## Bulk modulus as a selection criterion for crystals of space group P-6m2

The 10 crystals of space group P-6m2 considered here are calculated one at a time with PET-OMat-S in UPET, until one gives a bulk modulus of 279 GPa within 9 GPa.

The mean nearest-neighbour distance of each candidate is known from earlier calculations and is listed below.

| candidate | mean nearest-neighbour distance (Å) |
|---|---|
| ZrWB4 | 1.980 |
| VMoB4 | 1.906 |
| Cr3Fe3Ge2 | 2.515 |
| Co5Cu3 | 2.475 |
| CsRbNi2Cl6 | 2.650 |
| Al6CuRu | 2.513 |
| Zr2TaNbN4 | 2.239 |
| Al2NiCu | 2.501 |
| InPd4 | 2.772 |
| Fe2TeSe | 2.573 |

Within crystals of space group P-6m2, earlier work shows that a lower bulk modulus is mostly found together with a larger mean nearest-neighbour distance, and candidates are chosen accordingly.

The first candidate is InPd4, with a bulk modulus of 127 GPa. The result falls short of the target. The next candidate is therefore Zr2TaNbN4, whose mean nearest-neighbour distance is smaller at 2.239 Å, and it yields 281 GPa. That result is within the tolerance, and this crystal is therefore the one sought.